## Matching a target minimum direct gap within crystals that contain lead

Which of 11 crystals that contain lead has a minimum direct gap of 0.50 eV, within 0.10 eV? I calculate the minimum direct gap with LDA in SIESTA, one candidate at a time.

The table gives the formation energy of each candidate, taken from earlier calculations.

| candidate | formation energy (eV/atom) |
|---|---|
| GePbSeS (Pm) | -0.4517 |
| CdPbTe2 (P3m1) | -0.1520 |
| HfAl2PbO6 (P4/mmm) | -2.9967 |
| MgPb5Se2S4 (Amm2) | -0.6758 |
| Hg2PbTe2Se (Imm2) | -0.1094 |
| ZrPbCO (P3m1) | -0.6612 |
| Mg2SnPb2S5 (R3m) | -0.9979 |
| CdPbS2 (R3m) | -0.5494 |
| BaZr2PbO6 (Amm2) | -3.3465 |
| PbZrO3 (R3m) | -2.8756 |
| PbZrO3 (P4mm) | -2.8697 |

For crystals that contain lead, earlier results link a higher formation energy to a lower value of minimum direct gap in most cases. I pick candidates with this in mind.

The first candidate is Mg2SnPb2S5, with a minimum direct gap of 0.67 eV. The result is above the target. Next is MgPb5Se2S4, with a higher formation energy of -0.6758 eV/atom, which gives 0.79 eV. The rule of thumb fails for MgPb5Se2S4: its result is further from the target. So the formation energy does not settle it, and I keep searching. To bring the value down, a crystal with a higher formation energy is taken: CdPbS2, at -0.5494 eV/atom. Its result is 1.67 eV. The result for CdPbS2 moved away from the target, against the rule of thumb, so the formation energy is not all that counts. I continue the search. To bring the result down, we choose Hg2PbTe2Se, whose formation energy of -0.1094 eV/atom is higher. Its result is 0.57 eV. This crystal meets the target, and I end the search.